Using Quantum ESPRESSO with PBE+D3(BJ), we calculate the minimum direct gap of 11 crystals that contain hydrogen, one at a time, looking for a value of 5.378 eV within 0.200 eV.

Earlier calculations have already provided the volume per atom for all the candidates, which are listed here.

| candidate | volume per atom (Å³) |
|---|---|
| MgCdH4O4 (C2/m) | 9.02 |
| NaHS (P2_1/m) | 16.34 |
| CdH2O2 (P3m1) | 10.62 |
| LiHO (P4/nmm) | 8.34 |
| Rb5PH2 (P4/mmm) | 36.60 |
| SrHCl (P4/nmm) | 19.04 |
| Li5PH2 (P4/mmm) | 12.51 |
| Ba2SnPbH8 (P4mm) | 15.25 |
| H2O (P4_2nm) | 6.32 |
| CaH2O2 (P-3m1) | 10.64 |
| NaHO (P2_1/m) | 10.07 |

In earlier results for crystals that contain hydrogen, crystals with a larger volume per atom have usually had a smaller minimum direct gap. The search makes use of this trend.

The search begins with NaHO, for which the result is 3.372 eV.

This is too low, so the next candidate should have a smaller volume per atom: H2O, with 6.32 Å³. It gives 5.456 eV.

This crystal meets the requirement, so no further candidates need to be checked.